On the biaxial strain in the (001) plane needed for a given density in W3Si4Ge2 (Cm)

The question here is the biaxial strain in the (001) plane at which W3Si4Ge2 (Cm) attains a density of 10.35 g/cm³, within 0.02 g/cm³, and it is answered by calculations with PBE in VASP. Runs could be performed at 0, +0.75, +1.5 and +2.25 % and at no other settings.

The first run, at 0 %, gives 10.47 g/cm³.

The value so far was too high. Since stretching a crystal usually lowers its density, the next run moved to +1.5 %, which gave 10.24 g/cm³.

Drawing a straight line through the last two results puts the target near +0.78 %, so the next run is at +0.75 %, the closest setting available. It gives 10.35 g/cm³.

The result falls within the tolerance, which concluded the search.